A search over strain along [110] under uniaxial stress for a chosen uniaxial stress of Ba2IClF2 (P4mm)

The aim was to find the strain along [110] under uniaxial stress at which the uniaxial stress of Ba2IClF2 (P4mm) reached 0.202 GPa, within 0.050 GPa. This was done with PBEsol calculations in the unnamed code. Only the settings -1, -0.5, +0.5 and +1 % were available for the runs.

A first run was made at +1 % and gave 0.436 GPa. Because more stretching needs more tensile stress, and the value obtained so far was too high, the appropriate next setting was +0.5 %. It gave 0.222 GPa. This was within the tolerance, and the search ended there.